The question in this part is which of 11 crystals that contain oxygen has a density of 6.5 g/cm³, within 0.1 g/cm³, where the density is calculated for one candidate at a time with revPBE in SIESTA. The following table gives the mean atomic mass of each candidate, which was known before the search.

\begin{tabular}{lrr}
\hline
candidate & structure & mean atomic mass (u) \\
\hline
MoSeO2 & P4/mmm & 51.7 \\
TaGaO4 & Cmc2\_1 & 52.4 \\
TiSiO4 & Cmmm & 23.3 \\
SrTiO3 & P4mm & 36.7 \\
AlInO3 & cubic perovskite & 38.0 \\
SrTi2PbO6 & P4/mmm & 48.7 \\
Nb2O5 & C2/m & 38.0 \\
ZnSiO3 & C2/m & 28.3 \\
BaTi3Pb2O9 & Cmmm & 56.0 \\
ZrGeO4 & Cmmm & 38.0 \\
Ba2ZrTiO6 & Amm2 & 51.0 \\
\hline
\end{tabular}

The choice of candidates was guided by earlier results for crystals that contain oxygen, which show that those with a higher mean atomic mass mostly have a higher density as well.

1. The first calculation was done for BaTi3Pb2O9, and the result is 7.2 g/cm³.
2. This is too high, so the next candidate should have a lower mean atomic mass: SrTi2PbO6, with a mean atomic mass of 48.7 u, which gives 6.4 g/cm³.

This value is sufficiently close to the target, so this crystal is the one the search was aiming for.